**Finding the thickness of a film with (11-20) faces that sets the density of states near the Fermi level of ZrMoN2 (P-6m2)**

Which thickness of a film with (11-20) faces gives ZrMoN2 (P-6m2) a density of states near the Fermi level of 0.610 states/eV per atom, within 0.010 states/eV per atom? Runs with PBEsol in Quantum ESPRESSO are used to find it. Runs are available only at 4.4, 5.9, 7.3 and 8.8 Å.

Starting at 8.8 Å, the calculation gives 0.497 states/eV per atom.

The starting setting was the most extreme one available. Its value fell short of the target. Settings on the far side do not exist, so the search moved the other way. With 5.9 Å, the value is 0.724 states/eV per atom.

The results at 5.9 Å and 8.8 Å bracket the target. So 7.3 Å, which lies between them, is next. It gives 0.608 states/eV per atom.

This is within the tolerance of the target, so the search stops.

Below is a table of all runs from this description, listed in order of execution.

```
thickness (Å)  DOS within 0.2 eV of the Fermi level (states/eV per atom)
8.8                                                                0.497
5.9                                                                0.724
7.3                                                                0.608
```